Question: which of 10 crystals that contain sulfur has a band gap of 1.52 eV, within 0.07 eV? The band gap is calculated with r2SCAN-L in VASP 6.6.1, one candidate at a time. The crystal structures were relaxed beforehand with r2SCAN. Each candidate is listed with its mean atomic mass, which is already known.

```
candidate	structure	mean atomic mass (u)
Zn4PbSe2S3	I4mm	72
Zr2S	CdI2 type	72
Cu2ZnSnS4	I-4	55
Al4Cu4TeSe3S4	P1	53
ReTeS	F-43m	115
Mg4PbSe2S3	I4mm	56
Al2Cu2TeSeS2	P1	56
AlCuSeS	P-4	50
PdPtS4	Pca2_1	72
ZnS	wurtzite	49
```

The selection uses a trend seen in earlier results for crystals that contain sulfur: a higher mean atomic mass mostly comes with a smaller band gap. Starting with Mg4PbSe2S3 gives 1.25 eV. The result is too low. AlCuSeS, with a lower mean atomic mass of 50 u, follows and gives 1.70 eV. By a linear estimate, the target corresponds to a mean atomic mass of roughly 52 u. Of those left, Al4Cu4TeSe3S4, at 53 u, is the closest and yields 1.55 eV. With a deviation from 1.52 eV inside the tolerance, this crystal is the one sought.